Which strain along [001] under uniaxial stress gives Cu2AgSn (Pmm2) the wanted volume per atom

This section looks for the strain along [001] under uniaxial stress at which the volume per atom of Cu2AgSn (Pmm2) is 15.313 Å³, within 0.005 Å³. All runs use PBEsol in VASP 6.6.1. Calculations can be carried out only at the following settings: -2.25, -1.5, -0.75 and 0 %.

The search starts at 0 %, which gives 15.402 Å³. Physically, stretching a crystal usually gives it more volume. The value so far being too high, the next run uses -1.5 % and produces 15.340 Å³. The last two runs, joined by a straight line, put the target near -2.15 %. -2.25 % is the closest available setting and gives 15.310 Å³. This meets the target of 15.313 Å³ within the tolerance, and no further runs are needed after three runs.